### Strain along [010] under uniaxial stress required for a given band gap of W4Te3Se5 (Cm)

For W4Te3Se5 (Cm), the strain along [010] under uniaxial stress is varied until the calculated band gap equals 0.82 eV within 0.01 eV. All runs use LDA in SIESTA 5.4.2. The crystal structures used here had previously been relaxed with r2SCAN+D3(BJ). Only the following settings can be evaluated: 0, +1.2, +2.4 and +3.6 %.

The starting point is +3.6 %. The result there is 0.69 eV.

The opening run was placed at the end of the range and returned a value below the target. This leaves candidate settings on one side only. The run at +2.4 % follows and yields 0.77 eV.

A straight line through the last two runs reaches the target at about +1.7 %. The nearest available setting is +1.2 %, which gives 0.83 eV.

This is within the tolerance of the target, and the search ends.